# Target maximum zone-centre phonon frequency without LO shift of SnO2 (rutile) and the corresponding strain along [001] under uniaxial stress

Calculations with SevenNet-0 in SevenNet were used to find the strain along [001] under uniaxial stress at which SnO2 (rutile) attains a maximum zone-centre phonon frequency without LO shift of 702.6 cm⁻¹, within 0.7 cm⁻¹. Calculations can be performed only at the following settings: -3, -1.5, 0, +1.5 and +3 %.

A first run was made at -3 % and gave 708.7 cm⁻¹. Since the first run, at the outermost setting, gave too high a value, only one direction was left open. Accordingly, -1.5 % was examined next, and 703.0 cm⁻¹ was obtained. This lies within the tolerance, and the search was ended after two runs.